Here is our question. At which biaxial strain in the (001) plane does the maximum zone-centre phonon frequency without LO shift of NiO (rock salt) reach 239.11 cm⁻¹, within 0.50 cm⁻¹? We answer it with SevenNet-0 calculations in SevenNet. Only the following settings can be chosen for a run: -0.8, 0, +0.8 and +1.6 %.

Our starting point is 0 %. There the calculation gives 240.68 cm⁻¹. The target is lower than this. With only one run, the direction is unknown. So we also calculate at −0.8 %, which yields 238.04 cm⁻¹. The search ends without a match. The target is 239.11 cm⁻¹. It lies between the results for −0.8 % and 0 %, which are neighbouring settings. Neither result is within the tolerance. −0.8 % comes closest, with 238.04 cm⁻¹. By linear interpolation, the target would be reached at about −0.48 %.